The target is a density of states near the Fermi level of 0.765 states/eV per atom, within 0.010 states/eV per atom. There are 8 films with (11-20) faces that contain nitrogen to choose from. Candidates are calculated one by one, using LDA in the unnamed code.

Each candidate's mean nearest-neighbour distance comes from an earlier calculation. The table gathers these values.

| candidate | crystal structure | film | mean nearest-neighbour distance (Å) |
|---|---|---|---|
| TiMo3C2N2(11-20) | P-3m1 | 4.3 Å | 2.0277 |
| HfTiTaN3(11-20) | P3m1 | 4.6 Å | 2.0792 |
| VMoN2(11-20) | P6_3/mmc | 4.2 Å | 1.9682 |
| MnMoN2(11-20) | P6_3/mmc | 4.2 Å | 1.9275 |
| HfWN2(11-20) | P-6m2 | 7.3 Å | 2.0914 |
| MoN(11-20) | P6_3/mmc | 7.0 Å | 2.0742 |
| WMoN2(11-20) | P3m1 | 7.2 Å | 1.9612 |
| NbN(11-20) | WC type | 10.2 Å | 2.1407 |

Earlier results for films with (11-20) faces that contain nitrogen show a trend. Those with a larger mean nearest-neighbour distance mostly have a lower density of states near the Fermi level. This guides the choice. First comes HfWN2(11-20). Its result is 0.549 states/eV per atom. That is too low. So the next crystal should have a smaller mean nearest-neighbour distance. The choice is WMoN2(11-20), with a mean nearest-neighbour distance of 1.9612 Å. It gives 0.436 states/eV per atom. Against the rule of thumb, WMoN2(11-20) moved the result away from the target. The mean nearest-neighbour distance is not the only factor. The search continues. Since the value falls short of the target, the next candidate should have a smaller mean nearest-neighbour distance. The calculation for MnMoN2(11-20), whose mean nearest-neighbour distance is 1.9275 Å, gives 0.774 states/eV per atom. The value lies within the tolerance. The crystal we wanted has been found.